# Finding the biaxial strain in the (001) plane at which Na3ClO (Pm-3m) reaches a target mean nearest-neighbour distance

To locate the biaxial strain in the (001) plane at which Na3ClO (Pm-3m) attains a mean nearest-neighbour distance of 2.417 Å within 0.001 Å, we performed r2SCAN calculations in VASP at several settings. Only the settings 0, +0.5, +1 and +1.5 % are admissible in the runs, which means that the search proceeds over these values alone.

A first calculation at 0 % gives a value of 2.413 Å. As the current result is too low and stretching a crystal usually moves its atoms apart, the search continues on the side this indicates, with +1 %. That run gives 2.422 Å.

A straight line through the last two runs reaches the target at about +0.44 %. The nearest available setting is +0.5 %, and there the calculation gives 2.417 Å. The target of 2.417 Å is thus met within the tolerance, which concludes the search.

The following table gives every run of the procedure in the sequence in which it was performed.

| strain (%) | mean nearest-neighbour distance (Å) |
|---|---|
| 0 | 2.413 |
| 1 | 2.422 |
| 0.5 | 2.417 |